Finding the biaxial strain in the (001) plane that gives BaMnSb2 (I4/mmm) a chosen density

Calculations with PBE in Quantum ESPRESSO are used to answer one question: at which biaxial strain in the (001) plane does BaMnSb2 (I4/mmm) reach a density of 6.006 g/cm³, within 0.010 g/cm³? Not every setting can be computed. The runs are limited to -2.4, -1.2, 0, +1.2 and +2.4 %.

A first calculation at 0 % gives 5.847 g/cm³. Here the result is too low. Since stretching a crystal usually lowers its density, we can tell where to look rather than guess. The next run uses -1.2 %, and it yields 5.917 g/cm³.

From the last two points, a straight line predicts the target at roughly -2.7 %. At -2.4 %, the nearest available setting, we get 6.000 g/cm³. We are now within the tolerance, and the search is complete.